This search uses PBEsol in VASP to find out at which biaxial strain in the (100) plane the mean nearest-neighbour distance of GaIn3N4 (Cm) comes to 2.0396 Å, within 0.0020 Å. Runs can be done only at -2.4, -1.2, 0, +1.2 and +2.4 %, and at no other settings.

At -2.4 %, the first result is 2.0295 Å.
The value so far is too low. Since stretching a crystal usually moves its atoms apart, the next run uses -1.2 %, which gives 2.0394 Å.
That is within tolerance of the target, so the search stops here after two runs.